### Setting strain along [111] under uniaxial stress so that PbSe (rock salt) has the wanted volume per atom

PET-OMAD-S calculations in UPET are used to find the strain along [111] under uniaxial stress at which PbSe (rock salt) has a volume per atom of 28.22 Å³, to within 0.01 Å³. Runs are limited to -3.6, -2.4, -1.2 and 0 %.

The first run, at 0 %, gives 28.44 Å³. Current value: too high. It is known that stretching a crystal usually gives it more volume. This points to −2.4 % as the next setting, and it gives 28.30 Å³. Drawing a straight line through the last two results gives about −3.8 %. −3.6 % is the nearest setting and yields 28.22 Å³. This meets the target within the tolerance, and no further runs are needed.

The table gives every run in the order it was carried out.

```json
[
  {"strain (%)": 0, "volume per atom (Å³)": 28.44},
  {"strain (%)": -2.4, "volume per atom (Å³)": 28.30},
  {"strain (%)": -3.6, "volume per atom (Å³)": 28.22}
]
```